For Y2InN3 (P-3m1), the pressure is to be found at which the lattice parameter c comes to 8.080 Å, with a tolerance of 0.010 Å. The runs are done with PBE+D3(BJ)-ATM in the unnamed plane-wave code. Only the settings 0, 5, 10 and 15 GPa can be used for the runs.

At 0 GPa, a value of 8.158 Å is found in the first run. Because pressure usually shortens the lattice parameters, a value that is too high indicates on which side the next setting should lie. The setting 5 GPa was taken and yielded 8.075 Å. The target of 8.080 Å is reached within the tolerance. No further settings were tried. By interpolation between runs, the exact value of 8.080 Å corresponds to about 4.70 GPa.